Selection of films that contain lead by electron affinity

The target is an electron affinity of 3.391 eV, with a tolerance of 0.020 eV. The candidates are 8 films that contain lead. The electron affinity comes from TPSS calculations in VASP, one crystal at a time. The crystal structures had been relaxed with PBEsol before these calculations.

Earlier calculations provide these values of the band gap:

| candidate | crystal structure | film | band gap (eV) |
|---|---|---|---|
| Pb2SeS(110) | P4/mmm | 12.0 Å | 1.044 |
| PbTe(001) | rock salt | 9.7 Å | 0.890 |
| SnPbSeS(11-20) | R3m | 8.4 Å | 1.009 |
| Pb3SeS2(10-10) | P-3m1 | 3.7 Å | 0.857 |
| BaSnPbO4(001) | – | 13 Å, Pb at the surface | 2.433 |
| BaSn2PbS4(010) | – | 12 Å, Pb at the surface | 1.876 |
| CaPbTe2(11-20) | R-3m | 9.0 Å | 1.542 |
| PbS(001) | rock salt | 11.8 Å | 1.280 |

Earlier data on films that contain lead link the band gap to the electron affinity. A larger band gap there mostly means a smaller electron affinity. This directs the search.

The first candidate is BaSnPbO4(001). Its electron affinity comes out at 2.670 eV. This is too low. A crystal with a smaller band gap is next: Pb2SeS(110), with 1.044 eV. It gives 3.302 eV. The result is below the target. The next candidate should have a smaller band gap. Pb3SeS2(10-10), at 0.857 eV, gives 3.404 eV. This crystal is the one sought. The search ends.